Using PET-OMAD-S+D3(BJ) in UPET, the volume per atom of Ga6As5P (P3m1) is calculated at several values of the biaxial strain in the (10-10) plane until it comes to 21.900 Å³, within 0.070 Å³. Only the following settings can be run: -2.4, -1.2, 0, +1.2 and +2.4 %.

At 0 % the result is 21.548 Å³. So far the result is too low. From physics we know that stretching a crystal usually gives it more volume. Following that, the next run is at +1.2 %, which gives 21.903 Å³. Since this lies within the tolerance, the setting is accepted and the search ends. An interpolation of the runs gives about +1.19 % for exactly 21.900 Å³.